Screening films that contain niobium for a target density of states near the Fermi level

PBEsol calculations in the unnamed plane-wave code, one candidate at a time, seek a density of states near the Fermi level of 0.504 states/eV per atom (within 0.020 states/eV per atom) among 16 films that contain niobium. For each candidate, the mean nearest-neighbour distance from earlier calculations is as follows.

```
candidate         crystal structure                     film  mean nearest-neighbour distance (Å)
Nb4CN2(100)                   I-4m2                    8.8 Å                               2.1130
Ta2Nb3WC3(11-20)                  –    9 Å, W at the surface                               2.1160
TaNbN(11-20)                   P3m1                    7.7 Å                               2.0823
TaNbRu2(110)                 P4/mmm                    8.6 Å                               2.6264
Nb8Au(110)                   I4/mmm                   20.5 Å                               2.7884
Nb2WCN2(010)                   Amm2                    5.9 Å                               2.0978
TaNb3S8(100)                   Cmmm                   12.7 Å                               2.3716
Nb2Ni(100)                   I4/mcm                   12.3 Å                               2.5237
TaNb2N3(11-20)                P-6m2                    5.9 Å                               2.0983
ZrTi2NbSi4(100)                   –  10 Å, Nb at the surface                               2.5457
ZrHfTa2NbC5(010)               Imm2                    6.8 Å                               2.1873
NbIr(101)                         –   9 Å, Nb at the surface                               2.6873
NbWO4(100)                     Cmmm                   14.0 Å                               1.9613
NbVIr2(101)                       –    9 Å, V at the surface                               2.5942
NbVO4(010)                   P2_1/c                    7.1 Å                               1.8825
NbCo6Ge6(10-11)              P6/mmm                    7.5 Å                               2.3796
```

For films that contain niobium, earlier results link a larger mean nearest-neighbour distance mostly to a higher density of states near the Fermi level. The search uses this to choose candidates. For TaNbN(11-20), the first candidate, the density of states near the Fermi level is 0.623 states/eV per atom. Too high, hence a smaller mean nearest-neighbour distance. NbWO4(100), at 1.9613 Å, gives 0.514 states/eV per atom. The value falls inside the tolerance, so the search stops with this crystal.